We want to find the biaxial strain in the (001) plane at which ScBN2 (C2/m) has an in-plane stress of 10.756 GPa, give or take 1.000 GPa. The runs use PBE in VASP. For this question the available settings are -2.4, -1.2, +1.2 and +2.4 %. Intermediate values cannot be run.

Our starting point is +1.2 %, which gives 5.940 GPa. The result so far is too low, and more stretching needs more tensile stress. On that basis the search continues with +2.4 %, which returns 11.149 GPa. With this result inside the tolerance, the search is complete. It took two runs in total.